We want the biaxial strain in the (0001) plane at which MgZn2O3 (P3m1) has a mean nearest-neighbour distance of 1.9796 Å, within 0.0010 Å. To find it, runs are made with rigid-ion Morse in LAMMPS. A run may be requested at -2.4, -1.2, 0, +1.2 and +2.4 %, but not at any other setting.

The search starts at -2.4 %. The result there is 1.9546 Å. The current value is too low. It is known that stretching a crystal usually moves its atoms apart, so the appropriate next step is -1.2 %, for which the value is 1.9617 Å. Moving in the same direction, since the last step did not go far enough, we try 0 % and obtain 1.9688 Å. We are closer but not yet there. A run further on, at +2.4 %, yields 1.9794 Å. The result falls within the tolerance, so no further runs are needed. In all, four runs were made.